In this part we want to find the pressure at which the band gap of Ba2Sc4ZrHfO12 (Pm) reaches 3.54 eV, within 0.01 eV. To answer this we ran calculations with PBE in Quantum ESPRESSO. The geometries were relaxed first, using PBEsol, and then kept fixed for these calculations. The runs were limited to 0, 4, 8 and 16 GPa, so no other settings were available to us.

We started at 0 GPa and got 3.45 eV. The value from the first run, at the extreme setting, was too low. With only one direction left to go, we moved on to 4 GPa. This run gave 3.48 eV. The direction was right but the step too short. At 8 GPa, further along, the result is 3.50 eV. Drawing a straight line through the last two results puts the target near 16.0 GPa, so we ran the closest available setting, 16 GPa, and got 3.54 eV. This is close enough to 3.54 eV, and we are done after four runs.

For reference, the following table collects every run described above in the order they were done.

```
pressure (GPa),band gap (eV)
0,3.45
4,3.48
8,3.50
16,3.54
```